## Target transverse strain for SrNbSbS6 (P312): search over the strain along [0001] under uniaxial stress

The transverse strain of SrNbSbS6 (P312) is to be brought to 0.7 %, within 0.1 %, by choice of the strain along [0001] under uniaxial stress. Runs at several settings are calculated with LDA in the unnamed plane-wave code. No settings other than -3, -1.5, +1.5 and +3 % are accessible for the runs.

A starting run at +1.5 % yields −0.3 %.

It is known that a crystal that is stretched in one direction usually shrinks across it. With the current value too low, the search was therefore moved to −1.5 %, which gave 0.3 %.

About −3.5 % is obtained as a linear estimate from the last two runs. −3 % is the nearest setting available, and 0.7 % is found there.

With this, the target of 0.7 % is met within the tolerance, and the search is ended.

All runs described above are listed in the table below, in the order in which they were carried out.

```json
[
  {"strain (%)": 1.5, "transverse strain (%)": -0.3},
  {"strain (%)": -1.5, "transverse strain (%)": 0.3},
  {"strain (%)": -3, "transverse strain (%)": 0.7}
]
```